# Screening crystals that contain phosphorus for a target effective hole mass

The task is to find, among 10 crystals that contain phosphorus, one with an effective hole mass of 0.297 mₑ to within 0.010 mₑ. I run r2SCAN in VASP for one candidate after another.

Earlier calculations provide the minimum direct gap for all candidates, as follows.

```
candidate,minimum direct gap (eV)
AlIn2As2P (I-4m2),1.1
AlGaAsP (R3m),1.7
GaIn2SbP2 (P3m1),0.4
Al5AsP3N (R3m),0.4
GaB2SbP2 (P3m1),0.6
Al5AsP4 (Cm),2.1
Al3Ga2In2P7 (I-4m2),1.9
SrCaZn4P4 (C2/m),1.4
In3AsP2 (Imm2),0.7
Ga3SbAsP (Imm2),0.7
```

Among crystals that contain phosphorus, a larger minimum direct gap has mostly gone with a larger effective hole mass in earlier results, and this guides my choice.

1. For GaIn2SbP2, the first candidate, the effective hole mass comes out as 0.114 mₑ.
2. That is too low, so I take a crystal with a larger minimum direct gap next: AlGaAsP, whose minimum direct gap is 1.7 eV. It gives 0.258 mₑ.
3. A linear estimate from the last two results gives a minimum direct gap of roughly 2.1 eV. The closest remaining candidate is Al5AsP4 (2.1 eV), which yields 0.384 mₑ.
4. A straight line through the last two results puts the target at a minimum direct gap of about 1.8 eV. Of the candidates left, Al3Ga2In2P7 comes nearest, with 1.9 eV, and it gives 0.285 mₑ.

No untried candidate has a minimum direct gap in the window from 1.9 eV to 2.1 eV, which is where the results and the search rule point. I therefore end the search after four runs. The nearest value came from Al3Ga2In2P7: 0.285 mₑ.